Search over pressure for KNbO3 (R3m): the lattice parameter c should come to 6.883 Å within 0.005 Å. Calculations: WC, Quantum ESPRESSO. Runs are limited to 0, 2, 4 and 6 GPa.

The first run, at 0 GPa, gives 6.953 Å.

So far the result is too high. Because pressure usually shortens the lattice parameters, the search moves to 2 GPa. The result there is 6.917 Å.

The last two points put the target near 3.9 GPa on a straight line. Run at 4 GPa, the nearest available, gives 6.886 Å.

This meets the target within the tolerance, and no further runs are needed.